# Finding the biaxial strain in the (110) plane that gives InBi (zinc blende) a target density

At what biaxial strain in the (110) plane does the density of InBi (zinc blende) come to 6.753 g/cm³, within 0.009 g/cm³? To find out, we ran PBE calculations in GPAW at several settings. Only the settings -2.4, -1.6, -0.8 and 0 % are available for runs, so the search is limited to these.

Starting from −0.8 %, the result is 6.810 g/cm³.

Our current value is too high. Physics points the way here: stretching a crystal usually lowers its density. Following that, we moved to 0 % and obtained 6.750 g/cm³.

This lies within the tolerance of the target, so the search ends here, after two runs.

Interpolated between the runs, the setting for exactly 6.753 g/cm³ comes out at about −0.040 %.